**Screening crystals that contain tantalum by elastic constant C11**

The task: among 11 crystals that contain tantalum, find one with an elastic constant C11 of 262.68 GPa, within 20.00 GPa. Each candidate is calculated in turn with PET-OMat-S in UPET 0.3.1.

The formation energy of every candidate is known from earlier calculations. Here they are.

```
candidate          formation energy (eV/atom)
Ta3WN4 (P-6m2)                          -0.97
TaAlCoIr (P4mm)                         -0.59
Sc3Ta3Cd2 (P-4m2)                        0.15
ScTaRu2 (Heusler)                       -0.60
TiTaWC3 (I4mm)                          -0.49
Ta6GeSn (Pm-3)                          -0.09
TaAs (WC type)                          -0.51
TaSi2SnC2 (P3m1)                         0.18
TaInCoRu (P4mm)                         -0.21
TaAl4Co (R-3m)                           0.03
TiTaNb5N7 (I4mm)                        -1.09
```

We can use a trend here. Earlier results for crystals that contain tantalum show that the elastic constant C11 is mostly lower where the formation energy is higher. This points to the next candidate. First up: TiTaNb5N7, with an elastic constant C11 of 471.66 GPa. The value is above the target. Next is TaAlCoIr, with a higher formation energy of -0.59 eV/atom. It gives 337.23 GPa. A straight line through the last two results puts the target at a formation energy of about -0.31 eV/atom. Of those left, TaInCoRu comes nearest, at -0.21 eV/atom. It gives 274.43 GPa. Close enough. This is the crystal with a result near 262.68 GPa, and no more candidates are needed.